## Locating the wanted minimum direct gap among crystals of four elements

Task: find which of 11 crystals of four elements has a minimum direct gap of 2.286 eV, within 0.100 eV. The minimum direct gap is calculated for one candidate at a time with PBEsol in the unnamed plane-wave code. Earlier calculations give the formation energy of each candidate:

| candidate | structure | formation energy (eV/atom) |
|---|---|---|
| La2ZnSiO6 | R-3 | -2.9469 |
| Al3In2As2P3 | R3m | -0.3650 |
| Ca2TaAlO6 | Fm-3m | -3.1096 |
| LaLuAl2O6 | P4/nbm | -3.3298 |
| CsInMoS4 | F-43m | -0.4259 |
| Zn3GaInO6 | R3m | -1.6179 |
| Li2WSiO6 | P4/m | -2.2716 |
| BaSrZr2O6 | P4/mmm | -3.3521 |
| Na2CuPS4 | I-4 | -0.7039 |
| Mg2BeCd2Te5 | R3m | -0.4970 |
| AlGa2In2N5 | I-4m2 | -0.4733 |

Among crystals of four elements, earlier results show that a higher formation energy mostly goes with a smaller minimum direct gap. This guides the choice of candidates. Run 1: BaSrZr2O6, giving 3.469 eV. Next, with a higher formation energy: Li2WSiO6 (-2.2716 eV/atom), giving 2.321 eV. With this crystal the target 2.286 eV is met, and the search ends after two runs.